For NiPtIr2Si4 (Pm), the biaxial strain in the (100) plane yielding a mean nearest-neighbour distance of 2.377 Å to within 0.001 Å is sought. PBEsol calculations with GPAW are used for this purpose. Runs could be performed at -3, -2, -1 and 0 % only.

An initial run at -2 % yields 2.359 Å. Because stretching a crystal usually moves its atoms apart and the current value was too low, 0 % was chosen for the next run, giving 2.377 Å. The tolerance is therefore satisfied, and the search was completed after two runs.